Target: an effective hole mass of 0.462 mₑ, within 0.030 mₑ. Candidates: 9 crystals that contain hafnium. Method: r2SCAN in VASP, one candidate per run.

Known values of band gap from earlier calculations:

| candidate | band gap (eV) |
|---|---|
| ZrHf2GeO8 (P2/m) | 3.219 |
| HfNiGe (half-Heusler) | 0.678 |
| HfPdGe (half-Heusler) | 0.679 |
| ZrHfSn2S8 (C2/m) | 0.717 |
| Zr4HfO10 (R-3m) | 3.895 |
| Y4Hf3SnO14 (R-3m) | 4.213 |
| Sr2HfGeO6 (Fm-3m) | 5.320 |
| HfSnCO (R3m) | 2.203 |
| Zr2HfO6 (P-3m1) | 3.949 |

For crystals that contain hafnium, band gap and effective hole mass mostly rise together in earlier results. A larger band gap therefore suggests a larger effective hole mass. The first candidate is Sr2HfGeO6. Its effective hole mass comes out at 1.159 mₑ. This is too high, so a crystal with a smaller band gap is next: ZrHf2GeO8, with 3.219 eV. It gives 1.897 mₑ. Against expectation, ZrHf2GeO8 moved the result away from the target. Band gap is only part of the picture. The search continues. Since the value is too high, we try HfNiGe. Its band gap of 0.678 eV is smaller. The result is 0.476 mₑ. It meets the target within the tolerance. The search ends after three runs.